Using PET-OMat-S in UPET 0.3.1, we searched for the pressure at which the density of Li2AuGe (F-43m) came to 7.89 g/cm³, within 0.03 g/cm³. For this question, the available settings were 0, 1.5, 3 and 4.5 GPa, and each run used one of these values.

The first run, at 0 GPa, gave 7.71 g/cm³.

At this point the value was too low. From physics, pressure raises the density. Following this, 3 GPa was run next and gave 8.05 g/cm³.

The last two runs, joined by a straight line, pointed to about 1.6 GPa. Since the nearest available setting was 1.5 GPa, the run was made there. It gave 7.89 g/cm³.

This was within the tolerance of the target, so the search ended.